Finding the biaxial strain in the (0001) plane at which Zr2Hf2SnS10 (P-3m1) reaches a target band gap

For Zr2Hf2SnS10 (P-3m1), which biaxial strain in the (0001) plane brings the band gap to 0.74 eV? We accept a result within 0.01 eV. Calculations are done with PBE+D3(BJ), using VASP. Only -0.75, 0, +0.75 and +1.5 % can be used as settings.

Starting at +1.5 % gives 0.83 eV.

The first run used the setting at one end of the range, and its value came out too high. Only settings on one side remain, so +0.75 % is next. It gives 0.80 eV.

Draw a straight line through the last two points. It hits the target near -0.75 %. The next run is at -0.75 % and gives 0.74 eV.

The tolerance is met, and no further run is needed.